Which biaxial strain in the (100) plane gives YbScSi2 (Amm2) a density of 5.432 g/cm³, to within 0.010 g/cm³? This is determined by calculations with PBE in VASP 6.6.1. The choice of setting is restricted to -0.75, 0, +0.75 and +1.5 %.

At 0 %, the result is 5.552 g/cm³. The result so far is too high, and stretching a crystal usually lowers its density. This points to +0.75 %. Result: 5.489 g/cm³. From the last two runs, a linear estimate gives roughly +1.43 %. The closest setting that can be used is +1.5 %. It yields 5.426 g/cm³. This matches the target within tolerance. Three runs in total.